### Finding the biaxial strain in the (100) plane at which ZnHgTeSe (Pmm2) reaches the wanted strain normal to the plane

For ZnHgTeSe (Pmm2), the aim is to find the biaxial strain in the (100) plane at which the strain normal to the plane becomes 0.83 %, within 0.08 %. This was done with PBE, using CP2K. I should say that runs are possible at -1, -0.5, +0.5 and +1 % and at nothing in between.

The first setting tried was +0.5 %, and it gave -0.39 %. Up to now the value is too low. It is known that a crystal that is stretched in a plane usually gets thinner across it. Following that, the search moves on to -0.5 %, where the result is 0.41 %.

A straight line through the last two runs reaches the target at about -1.02 %. The nearest setting available is -1 %, which gave 0.84 %. That meets the target within the tolerance, so there was no need to go further. In all, the search used three runs.

Here are all the runs described above, in the order I made them.

| strain (%) | normal strain (%) |
|---|---|
| 0.5 | -0.39 |
| -0.5 | 0.41 |
| -1 | 0.84 |